Finding the thickness of a film with (11-20) faces that gives YSi2 (P6/mmm) the wanted work function

The aim is to locate the thickness of a film with (11-20) faces for which YSi2 (P6/mmm) has a work function of 4.01 eV, accurate to 0.03 eV, and VASP calculations at the PBE level serve this purpose. The structures had been optimised beforehand with PBEsol, a different method from that of the present calculations. Only the settings 4.1, 6.1, 8.1 and 10.2 Å are accessible to the calculations, which restricts the comparison to these points.

The first run, at 10.2 Å, gives 3.79 eV.

A value that is too low at the very end of the range leaves only the settings on one side to be tried, and the search accordingly moved to 6.1 Å, where the result was 4.01 eV.

As this result falls within the tolerance around the target of 4.01 eV, the search stopped at this point.